The question is at which pressure the lattice parameter c of HfSi2GeO8 (P3m1) reaches 9.2126 Å, to within 0.0040 Å. Calculations with VASP 6.6.1 at the r2SCAN level are used to answer it. Calculations are, however, available only at 0, 1.5, 3 and 4.5 GPa, so the answer must be drawn from these settings alone.

The first run, at 0 GPa, gives 9.2834 Å.

It is known that pressure usually shortens the lattice parameters. As the result obtained so far is too high, the search moves accordingly to 3 GPa, where the value is 9.2332 Å.

Drawing a straight line through the two most recent results, one expects the target at roughly 4.2 GPa. At 4.5 GPa, the nearest available setting, the value is 9.2105 Å.

This falls within the tolerance, and the search concludes after three runs.

For reference, every run is gathered in the following table, arranged in the order in which it was made.

\begin{tabular}{lr}
\hline
pressure (GPa) & c (Å) \\
\hline
0 & 9.2834 \\
3 & 9.2332 \\
4.5 & 9.2105 \\
\hline
\end{tabular}